This section describes a search over 8 crystals of the NiAs type. The target is a volume per atom of 24.15 Å³, with a tolerance of 0.50 Å³, and each volume per atom is computed with PBE in the unnamed plane-wave code, one candidate at a time. The table below lists the mean atomic mass of each candidate, which is already known.

| candidate | mean atomic mass (u) |
|---|---|
| TiC | 29.94 |
| CaO | 28.04 |
| PbSe | 143.09 |
| MgO | 20.15 |
| CuW | 123.69 |
| MoSe | 87.46 |
| BaO | 76.66 |
| SrO | 51.81 |

For crystals of the NiAs type, earlier calculations show that the volume per atom is mostly larger where the mean atomic mass is higher. We made use of this trend when choosing candidates. We start with CaO, which gives 14.22 Å³. The last result falls short, so we go to CuW, where the mean atomic mass is higher (123.69 u). The calculation gives 16.46 Å³. The result is below the target. We therefore pick PbSe, whose mean atomic mass is higher at 143.09 u, and obtain 30.18 Å³. After three runs, the search ends without a match. The results so far and the rule that guided the search both point to a wanted crystal with a mean atomic mass between 123.69 u and 143.09 u, but none of the candidates not yet tried falls in that range. The closest result was that of PbSe, at 30.18 Å³.